## Which biaxial strain in the (100) plane gives ZrTiO4 (Cmmm) the wanted mean nearest-neighbour distance

This search finds the biaxial strain in the (100) plane that gives ZrTiO4 (Cmmm) a mean nearest-neighbour distance of 1.9800 Å, within 0.0009 Å. Each run is a PET-MAD-S 1.6 calculation in UPET 0.3.1. The accessible settings are limited to -1.6, -0.8, 0, +0.8 and +1.6 %.

The search starts at +1.6 %, which gives 1.9972 Å. So far the result is too high. Because stretching a crystal usually moves its atoms apart, the search moves to 0 %. The result there is 1.9885 Å. By a linear estimate the target lies at about -1.56 %. The run at -1.6 %, the nearest setting, gives 1.9798 Å. The value falls within the tolerance, and no further runs are needed.